## The in-plane stress of MgCdS2 (R-3m) as a function of biaxial strain in the (0001) plane, and where it meets the target

The question is at which biaxial strain in the (0001) plane the in-plane stress of MgCdS2 (R-3m) reaches 0.907 GPa, to within 0.200 GPa. We answer it by calculation with PBE in VASP. It is worth stating the constraint explicitly: the only settings available for runs are -1.5, -0.75, +0.75 and +1.5 %.

A first run at −0.75 % yields −1.084 GPa. The value so far is too low. Since more stretching needs more tensile stress, the next setting should lie on the side this indicates, and so we take +0.75 %, which gives 1.030 GPa.

This is within the tolerance, and the search is complete after two runs. Between the runs, by interpolation, precisely 0.907 GPa corresponds to about +0.663 %.